RuSe2 (Pnnm): finding the strain along [010] under uniaxial stress that gives the wanted mean nearest-neighbour distance

For RuSe2 (Pnnm), which strain along [010] under uniaxial stress gives a mean nearest-neighbour distance of 2.4079 Å? A result within 0.0020 Å counts. We find out with PBEsol in GPAW 26.7.0. Only a fixed set of settings can be run: -2.4, -1.6, -0.8 and 0 %.

First run: at 0 %, we get 2.4390 Å. The last value was too high. Since stretching a crystal usually moves its atoms apart, the right move is toward -0.8 %. The result there is 2.4283 Å. Draw a straight line through the last two results. It hits the target near -2.33 %. We run at -2.4 %, the closest setting we have, and get 2.4081 Å. That is within the tolerance, so the search stops here.